Locating a crystal of required band gap among crystals of space group C2

The task is to find, among 8 crystals of space group C2, one with a band gap of 3.7 eV ± 0.2 eV. The candidates are calculated one after another with PBE in Quantum ESPRESSO 7.5.

Earlier calculations give the following values of mean nearest-neighbour distance for the candidates.

```
candidate   mean nearest-neighbour distance (Å)
In3Ag7                                     2.95
In3Cu7                                     2.65
Li4ZrPbO6                                  2.09
Zn2CdO3                                    2.04
TiSi3O8                                    1.64
YAlSi2O7                                   1.71
In3Au7                                     2.90
ScTaGe2Pb2                                 2.86
```

For crystals of space group C2, earlier results suggest that a larger mean nearest-neighbour distance usually comes with a smaller band gap, so the choice follows that trend.

The calculation for ScTaGe2Pb2, the first candidate, gives a band gap of 0.0 eV.

The value is too low. Moving to a smaller mean nearest-neighbour distance, we calculate YAlSi2O7, whose mean nearest-neighbour distance is 1.71 Å, and obtain 4.8 eV.

The last two points, taken on a straight line, give about 1.97 Å as the mean nearest-neighbour distance for the target. The nearest remaining crystal is Zn2CdO3, at 2.04 Å, and it yields 0.2 eV.

After three runs, the search stops. The guiding rule, applied to the results so far, calls for a mean nearest-neighbour distance between 1.71 Å and 2.04 Å, and no candidate that remains untried has a mean nearest-neighbour distance in that interval. The nearest value was found for YAlSi2O7: 4.8 eV.